The aim was to find the biaxial strain in the (0001) plane at which the minimum direct gap of Li2TaNbO6 (R3) reached 3.548 eV, within 0.005 eV. Calculations with PBEsol in VASP 6.6.1 were used. Runs were possible only at -2, -1, 0, +1 and +2 %.

Run 1 was made at -2 % and gave 3.564 eV. The search opened at an extreme setting. The value there exceeded the target, so the next run moved inward to 0 %, which yielded 3.524 eV. From a straight line through the last two points, the target lay at about -1.2 %. A run at the nearest available setting, -1 %, returned 3.547 eV. The tolerance was met at this point, and the search for 3.548 eV was complete.

The table below records every run from this study in the order it was carried out.

\begin{tabular}{lr}
\hline
strain (\%) & minimum direct gap (eV) \\
\hline
-2 & 3.564 \\
0 & 3.524 \\
-1 & 3.547 \\
\hline
\end{tabular}